**Selection of crystals of space group Cm by minimum direct gap**

This entry searches 13 crystals of space group Cm for a minimum direct gap of 2.522 eV, within 0.100 eV. Each candidate is calculated in turn with PBEsol in Quantum ESPRESSO. Structures were relaxed beforehand with PBE. The mean atomic mass is available for all candidates before the search. The list follows.

| candidate | mean atomic mass (u) |
|---|---|
| Ca2Mg4Bi3As | 88 |
| AlGaInAs3 | 73 |
| ZrHf2TiO8 | 52 |
| SrZr2PbO6 | 57 |
| Al2GaN3 | 28 |
| AlGaInP3 | 51 |
| Mg2ScGa3O8 | 31 |
| Al3SbAsP | 51 |
| LiSbSe2 | 72 |
| HfTi3O8 | 38 |
| MgZnO2 | 30 |
| AlGaInN3 | 42 |
| AlGaIn2S6 | 52 |

Within crystals of space group Cm, the minimum direct gap is mostly smaller where the mean atomic mass is higher. Earlier results show this trend. It guides which candidate comes next.

The first candidate is Al3SbAsP. Its minimum direct gap comes out at 0.568 eV. Below the target. The search turns to Al2GaN3, whose mean atomic mass is 28 u, a lower value. Its result is 3.085 eV. By a straight line through the last two results, the target lies at a mean atomic mass of about 33 u. Among those not yet calculated, Mg2ScGa3O8 is closest, with 31 u. Its result is 2.463 eV. The search ends with this crystal, after three runs. Its result is within the tolerance.